## Search for a specified density of states near the Fermi level in crystals that contain nickel

The aim is to find, among 9 crystals that contain nickel, one whose density of states near the Fermi level equals 0.478 states/eV per atom within 0.010 states/eV per atom. Candidates are calculated one at a time with PBEsol, using GPAW. All structures used here were relaxed beforehand with rev-vdW-DF2.

Below, each candidate is listed with its known mean atomic mass.

```
candidate,structure,mean atomic mass (u)
NiPb2N2,I4/mmm,100
CoNiAsI,P3m1,80
CoNiSbI,P3m1,92
NiHgO4,Amm2,54
NiSBr,Pmmn,57
FeNiP2S6,C2,37
NiTe2,CdI2 type,105
CoNiPI,P3m1,69
CdNiO4,Amm2,39
```

Earlier results for crystals that contain nickel link a higher mean atomic mass to a higher density of states near the Fermi level in most cases, and the candidates are chosen accordingly.

NiTe2 is calculated first and gives a density of states near the Fermi level of 0.560 states/eV per atom. Since the result exceeds the target, the next candidate has a lower mean atomic mass. This is CoNiSbI (92 u), which gives 0.799 states/eV per atom. The value for CoNiSbI lies further from the target than expected from the mean atomic mass. This shows that the mean atomic mass is not all that counts. The search proceeds. To lower the result, we select CdNiO4, with a lower mean atomic mass of 39 u. Its value is 0.487 states/eV per atom. It is the crystal that was looked for, and the search ends here.